Here's a search through 11 films with (11-20) faces that contain phosphorus for an electron affinity of 3.7 eV (tolerance 0.1 eV). Each electron affinity is a PBEsol+D3(BJ) calculation in GPAW 26.7.0, done one candidate at a time. Before these calculations, the structures had been relaxed with PBEsol, which is another method.

The table below lists the band gap of each candidate, as known from earlier calculations.

| candidate | crystal structure | film | band gap (eV) |
|---|---|---|---|
| AgBiPI(11-20) | R3m | 8.1 Å | 0.723 |
| In4AsP3(11-20) | – | 10 Å, As at the surface | 0.962 |
| AlGaSbP(11-20) | P3m1 | 8.2 Å | 1.192 |
| Al2GaAsP2(11-20) | P3m1 | 5.9 Å | 0.314 |
| GaInP2(11-20) | R3m | 6.0 Å | 0.453 |
| Ga2PN(11-20) | P3m1 | 7.0 Å | 1.118 |
| Al2PN(11-20) | R3m | 6.9 Å | 1.327 |
| In20As3P15N2(11-20) | – | 10 Å, N at the surface | 0.823 |
| Ga2AsP(11-20) | P3m1 | 3.9 Å | 1.878 |
| In20Sb2As3P15(11-20) | – | 10 Å, Sb at the surface | 0.921 |
| In2SbP(11-20) | R3m | 8.8 Å | 0.988 |

The earlier results for films with (11-20) faces that contain phosphorus point to a trend: a larger band gap mostly goes along with a smaller electron affinity. That's what guides the choice here.

In4AsP3(11-20) comes first, at 4.1 eV. That's too high, so next is a crystal with a larger band gap: AlGaSbP(11-20), at 1.192 eV. It gives 3.9 eV. Drawing a straight line through the previous two points, the target should be near a band gap of 1.422 eV. The nearest remaining candidate is Al2PN(11-20), at 1.327 eV, which gives 4.0 eV. Al2PN(11-20) went in the opposite direction to what the band gap suggested, so the band gap is only a rough guide. Since the result is above the target, I picked a crystal with a larger band gap, Ga2AsP(11-20) with 1.878 eV, and got 3.7 eV. This crystal fits 3.7 eV, which means the search is over after four runs.